**MnFe7 (P2/m): the biaxial strain in the (001) plane needed for a target volume per atom**

Calculations with PBE in GPAW 26.7.0 determine at which biaxial strain in the (001) plane the volume per atom of MnFe7 (P2/m) reaches 11.728 Å³, to within 0.020 Å³. No setting other than 0, +1, +2 and +3 % can be run.

At 0 %, the first run yields 11.435 Å³. The current value is too low, and stretching a crystal usually gives it more volume. This points to +2 % as the next setting. It gives 11.715 Å³. This meets the target: at +2 %, the value is 11.715 Å³, after two runs.